## Setting thickness of a film with (110) faces for a target density of states near the Fermi level in Fe3Si (Fm-3m)

This entry seeks the thickness of a film with (110) faces at which Fe3Si (Fm-3m) has a density of states near the Fermi level of 0.89 states/eV per atom. A deviation of 0.01 states/eV per atom is accepted. The runs use PBE in SIESTA. Runs are available only at the following settings: 4, 5.9, 7.9 and 9.9 Å.

The search starts at 7.9 Å. The value there is 0.91 states/eV per atom. The value is too high. One run gives no direction. The second run, at 5.9 Å, yields 0.96 states/eV per atom. The last step went the wrong way. The next run is on the other side, at 9.9 Å. It gives 0.89 states/eV per atom. The result matches the target of 0.89 states/eV per atom within the tolerance. The search stops after three runs.